Which of 10 crystals that contain magnesium has a shear modulus of 42.5 GPa, within 3.0 GPa? I calculated the shear modulus with rigid-ion Morse in LAMMPS 22 Jul 2025, one candidate at a time. For each candidate, the volume per atom is already known from earlier calculations. I collect these values in the following table.

| candidate | volume per atom (Å³) |
|---|---|
| Mg3ZnSiGeO8 (P3m1) | 11.01 |
| MgCo3O4 (Cm) | 12.00 |
| MgGe2O5 (Cmcm) | 10.76 |
| MgZnO2 (Cmmm) | 12.38 |
| Mg2Zr3TiO10 (Cm) | 13.29 |
| MgAl2O4 (Imma) | 9.12 |
| MgTiO3 (C2/c) | 11.98 |
| Mg4ZnNi3O8 (P-6m2) | 11.10 |
| Mg3Zn2O5 (R-3m) | 9.33 |
| MgSc2ZnAl2O8 (Imm2) | 10.72 |

For crystals that contain magnesium, earlier results indicate that a larger volume per atom mostly goes with a smaller value of shear modulus, and I chose the candidates with this in mind.

1. I started with Mg3Zn2O5, which gives 105.4 GPa.
2. That is too high, so I turned next to a crystal with a larger volume per atom: MgTiO3, whose volume per atom is 11.98 Å³. It gives 40.8 GPa.

This is the crystal sought, with a value that matches 42.5 GPa within the tolerance.